The task is to find which of 8 crystals that contain tin has a Debye temperature of 312.0 K, within 10.0 K. The Debye temperature is calculated for one candidate at a time with PBEsol in the unnamed plane-wave code. The candidates and their mean nearest-neighbour distance, known from earlier calculations, are as follows.

```
candidate      structure  mean nearest-neighbour distance (Å)
Si14GeSn           P-42m                               2.3739
CuSn4               Ccce                               2.7539
CaCu2Sn2            C2/m                               2.6538
Sn3PbSe4           Pm-3m                               2.9971
Si5Sn2C             Cmm2                               2.2002
Ge3Sn3Te3Se2S         Cm                               2.8053
MnRu5Sn6            C2/m                               2.6686
Si7SnC8             P3m1                               1.8954
```

For crystals that contain tin, earlier results indicate that the Debye temperature is mostly lower where the mean nearest-neighbour distance is larger. This trend is used to select the next candidate.

Starting with CuSn4, the calculated Debye temperature is 178.2 K. The result is too low. The next candidate therefore has a smaller mean nearest-neighbour distance: CaCu2Sn2, at 2.6538 Å, which gives 265.7 K. Since the value falls short of the target, the search moves to a smaller mean nearest-neighbour distance and takes Si14GeSn (2.3739 Å). Its result is 528.6 K. With a target of 312.0 K, the search yields no match after three runs. The results and the guiding rule indicate a mean nearest-neighbour distance between 2.3739 Å and 2.6538 Å for the wanted crystal, but the untried candidates all lie outside this interval. The result nearest to it was that of CaCu2Sn2, 265.7 K.